Search over biaxial strain in the (110) plane for the wanted band gap of InP (zinc blende)

This part of the work searches over biaxial strain in the (110) plane for InP (zinc blende) until its band gap matches 0.278 eV to within 0.008 eV, using LDA (VWN) calculations in FLEUR. The crystal structures were relaxed beforehand with PBEsol. For now, the set of settings we can run is limited to -2, -1, 0 and +1 %.

Starting from 0 %, we get 0.424 eV. Since the value is too high and one run can't show the direction, we checked +1 % as well, which gives 0.281 eV. With 0.281 eV at +1 %, the target of 0.278 eV is met, and we stop there after two runs.